# Screening crystals that contain silicon for a wanted longitudinal speed of sound

The question is which of 14 crystals that contain silicon has a longitudinal speed of sound of 5.838 km/s, within 0.100 km/s. The longitudinal speed of sound is calculated for one candidate at a time with PET-OMAD-S in UPET 0.3.1. The table below lists the mean atomic mass of each candidate, which is known in advance.

```
candidate       structure  mean atomic mass (u)
TiPdSi2            Pmc2_1                 52.61
SiGe             wurtzite                 50.36
SiPb2                Imm2                147.49
Si13C                  R3                 26.94
SiGePbN4       I2_12_12_1                 51.99
ZrMoSi4              Cmme                 49.92
GaAgSiSe4             I-4                 74.51
MgSiAs2            Pna2_1                 50.56
ZrTi2TaSi4Ge4        C222                 64.23
SiGe2            fluorite                 57.78
TaW2Si3                Cm                105.48
WMoSiC               Pmm2                 79.97
Mg7CdSi4            P-43m                 32.91
SiS2               P3_221                 30.74
```

To choose the next candidate, it helps that for crystals that contain silicon a higher mean atomic mass has mostly gone with a lower longitudinal speed of sound in earlier results. I started with Si13C, whose longitudinal speed of sound comes out as 8.514 km/s. That is too high, so the next candidate should have a higher mean atomic mass: WMoSiC, with 79.97 u. It gives 5.865 km/s. With this result the crystal counts as a match for 5.838 km/s, and no further candidates need to be checked.